At what strain along [010] under uniaxial stress does the volume per atom of Mg3ZnCd2Se3S3 (Cm) reach 24.691 Å³, within 0.020 Å³? Calculations with r2SCAN in VASP answer this. Each run must use one of the listed settings. These are -3, -1.5, 0, +1.5 and +3 %.

At 0 %, the first run gives 24.626 Å³.
Our value is too low. Because stretching a crystal usually gives it more volume, the search moves toward +1.5 %. That run gives 24.735 Å³.
No setting meets the tolerance. The target of 24.691 Å³ lies between the results for 0 % and +1.5 %, which are neighbours. Neither is close enough. The closest is +1.5 %, with 24.735 Å³. A straight line between the two results reaches the target at about +0.9 %.